A longitudinal speed of sound of 9.923 km/s, within 0.200 km/s, is the target for a search among 14 crystals of three elements. Each candidate is calculated in turn with MACE-MPA-0 in MACE 0.3.16. The volume per atom of each candidate is known from earlier calculations and is listed below.

\begin{tabular}{lrr}
\hline
candidate & structure & volume per atom (Å³) \\
\hline
MnFe2Pt & P-6m2 & 12.716 \\
Zn3Ga2O6 & R3m & 11.600 \\
TiTaGe2 & Immm & 16.512 \\
Ti4Al3Si5 & Cm & 14.792 \\
AlGa2P3 & I-4m2 & 20.840 \\
Ta4CBr & P4mm & 17.004 \\
Ag4SO & P-43m & 22.548 \\
TiSiC2 & R3m & 11.787 \\
Bi2TeO6 & R-3 & 16.430 \\
La5AlO9 & R3 & 16.027 \\
VSi4C5 & R3m & 10.792 \\
TiFeP & half-Heusler & 13.742 \\
ZnNi12Ge3 & Im-3m & 11.401 \\
LaInPt & P-62m & 24.324 \\
\hline
\end{tabular}

For crystals of three elements, earlier results indicate that the longitudinal speed of sound is mostly lower where the volume per atom is larger. Candidates are chosen accordingly. The search starts with Ta4CBr, which gives 3.666 km/s. A smaller volume per atom is sought because the last value is too low. The candidate VSi4C5 (10.792 Å³) is taken and gives 9.896 km/s. The target of 9.923 km/s is met, so this is the crystal that was looked for.